Among 14 crystals that contain iron, we looked for a crystal whose net spin moment per atom came to 1.88 μB, to within 0.06 μB, running PBEsol in Quantum ESPRESSO for one candidate at a time.

Here is the density of states near the Fermi level for each candidate, as known from earlier calculations.

```
candidate,DOS within 0.2 eV of the Fermi level (states/eV per atom)
FeCo2Ni (P2/m),0.9
FeCo2 (R3m),1.0
Fe2MoB4 (Immm),0.5
AlFePdRh (Pmmm),0.9
GaFeO3 (cubic perovskite),0.4
Fe2CoPt (Pmmm),1.0
MnFeCo3Pd3 (Amm2),1.0
FeCoPt2 (I-4m2),0.9
Fe2CoNi2Pt3 (Pmmm),0.6
MnFe3 (Cmmm),1.0
Fe3Pd (Cu3Au type),1.1
MnFe2 (Fmmm),1.2
Fe3SbO6 (R3),0.7
FeCoO2 (P4/mmm),0.8
```

Earlier results for crystals that contain iron showed that those with a higher density of states near the Fermi level mostly had a larger net spin moment per atom. We used that to guide the choice.

The search began with FeCo2Ni, at 1.62 μB. Since the result was below the target, we moved to a higher density of states near the Fermi level and took Fe2CoPt (1.0 states/eV per atom), which gave 1.84 μB. That matched 1.88 μB, which made this the crystal we had been after.